The question is which of 11 crystals of space group I-42m has a Debye temperature of 262.4 K, within 10.0 K. The Debye temperature is calculated with MACE-MPA-0+D3(BJ) in MACE, one candidate after the other. For each candidate, the mean nearest-neighbour distance is known from earlier calculations. The table shows these values.

```
candidate   mean nearest-neighbour distance (Å)
Mg2AlAgSe4                                 2.47
Cu2HgSiTe4                                 2.59
LiAlCd2Te4                                 2.69
AlCd2AgTe4                                 2.70
LiMg2AlSe4                                 2.46
CdAg2SiTe4                                 2.63
Zr2GeSnO8                                  1.96
KYSi2O6                                    1.94
Li2HgSiTe4                                 2.60
Ag2HgSiTe4                                 2.63
AlCd2CuTe4                                 2.66
```

For crystals of space group I-42m, earlier results link the two properties. Those with a larger mean nearest-neighbour distance mostly have a lower Debye temperature. The next candidate is chosen on this basis. The search begins with Cu2HgSiTe4, which gives 187.9 K. Too low. We pick a candidate with a smaller mean nearest-neighbour distance, LiMg2AlSe4 (2.46 Å). The result is 268.7 K. This crystal is the match. The search took two runs.